The question here is at which pressure the lattice parameter a of ZrHf2TiO8 (Cm) reaches 11.1103 Å, within 0.0100 Å. I answered it with PET-OMat-S calculations in UPET 0.3.1. The set of possible settings is 0, 2, 4 and 8 GPa, and no others can be run.

At 0 GPa, the first run gives 11.1448 Å. So far the result is too high. Since pressure usually shortens the lattice parameters, the next setting should be 4 GPa. The run with 4 GPa gives 11.0180 Å.

A linear estimate from the last two runs puts the target near 1.1 GPa. The closest setting I can use is 2 GPa. The result there is 11.0803 Å. The target of 11.1103 Å cannot be met with the available settings. It lies between the results of the neighbours 0 GPa and 2 GPa. Both results are outside the tolerance. The nearest is 2 GPa, at 11.0803 Å. The target would be reached at about 1.1 GPa on a straight line between them.